The task is to determine the biaxial strain in the (0001) plane that brings the density of MgBr2 (CdI2 type) to 3.85 g/cm³, allowing a deviation of 0.01 g/cm³. Each run is a PBE+D3(BJ) calculation in VASP. Consider only -1, -0.5, 0, +0.5 and +1 %, since runs at any other setting are not possible here.

At 0 %, the calculation yields 3.87 g/cm³. With the value too high, the next setting is chosen on the side indicated by the fact that stretching a crystal usually lowers its density. This is +1 %, and the result is 3.82 g/cm³. A linear estimate based on the last two runs gives about +0.40 %. At +0.5 %, the nearest available setting, the result is 3.85 g/cm³. This lies within the tolerance, and the search ends.